Target: a maximum zone-centre phonon frequency without LO shift of 159.45 cm⁻¹ ± 20.00 cm⁻¹, sought among 12 crystals that contain cadmium. Each candidate is a separate MACE-MPA-0 calculation in MACE 0.3.16.

The table below lists the bulk modulus of each candidate, taken from earlier calculations.

```
candidate   structure  bulk modulus (GPa)
ZnCdRh4O8       F-43m              162.28
ZnCdSn2Sb4        I-4               41.66
MnCdGeO4         Imma              130.25
Cd2AgCCl       P4/mmm               67.19
MgCdSn2O4          Pm               48.75
MgZnCd2S4        P3m1               54.59
ThCdIr          P-62m              114.95
Nb2Cd3Bi4       P-43m               47.21
MgCdSeS          P3m1               46.42
ScInCdO4         Imma              129.36
ZrCdO3            R-3              133.26
Cd2Sn3O8         C2/m              104.90
```

Earlier results for crystals that contain cadmium show that those with a higher bulk modulus mostly have a higher maximum zone-centre phonon frequency without LO shift, and this guided the choice of candidates. ZnCdRh4O8 is calculated first and gives 583.77 cm⁻¹. Too high. Moving to a lower bulk modulus, the search takes Cd2AgCCl, at 67.19 GPa, which returns 475.00 cm⁻¹. As the result exceeds the target, the next candidate has a lower bulk modulus. ZnCdSn2Sb4 (41.66 GPa) yields 171.81 cm⁻¹. As this is close enough to the target of 159.45 cm⁻¹, no further crystals were examined.